Which of 11 point defects in crystals that contain aluminium has a substitution energy of 1.890 eV (tolerance 0.100 eV)? Candidates are evaluated sequentially with PBEsol in VASP 6.6.1. From earlier calculations, the candidates have the following distances to the site's neighbours:

```
candidate    crystal structure                            defect  mean distance to neighbours (Å)
Nb6AlGa                   Pm-3        Pb-doped, cell of 32 atoms                             2.96
Sc2AlN3                   Immm        Ca-doped, cell of 30 atoms                             2.31
ScZnAlO4                   R3m        Si-doped, cell of 28 atoms                             1.76
Al2Ga4As3P3               P3m1        Si-doped, cell of 36 atoms                             2.40
Al2In2Sb3As               Pmm2        Cd-doped, cell of 32 atoms                             2.71
TaAl3                     Cmmm        Hf-doped, cell of 36 atoms                             2.88
La2YAlO6                   R-3        Ca-doped, cell of 40 atoms                             2.25
Al2GaAsP2                 P3m1        Hg-doped, cell of 24 atoms                             2.56
YScAl2N4                  R-3m         S-doped, cell of 32 atoms                             2.41
Al2TeSe                      –  P-doped, sheet, cell of 36 atoms                             2.37
Al4Sb2AsP                  R3m        Zn-doped, cell of 32 atoms                             2.46
```

The selection is guided by earlier results for point defects in crystals that contain aluminium: in these, the substitution energy mostly falls as the distance to the site's neighbours rises. Starting with Ca-doped Sc2AlN3, the substitution energy is 3.655 eV. Since the result is too high, the next candidate has a larger distance to the site's neighbours. Cd-doped Al2In2Sb3As, with 2.71 Å, gives 0.561 eV. A linear estimate in distance to the site's neighbours gives about 2.54 Å. The best match left is Hg-doped Al2GaAsP2 (2.56 Å), with 1.921 eV. As this result lies within tolerance of the target value, this crystal is the one sought.